This search looks for the strain along [111] under uniaxial stress at which BP (zinc blende) has a volume per atom of 11.48 Å³, within 0.01 Å³. Each run uses PBEsol in VASP. Runs are available only at -0.75, 0, +0.75 and +1.5 %.

At 0 %, the first run gives 11.55 Å³. The last result was too high. The next setting was chosen on the side indicated by a known effect. That effect is that stretching a crystal usually gives it more volume. With -0.75 %, the value is 11.48 Å³. The search finished after two runs. The last result is within the tolerance.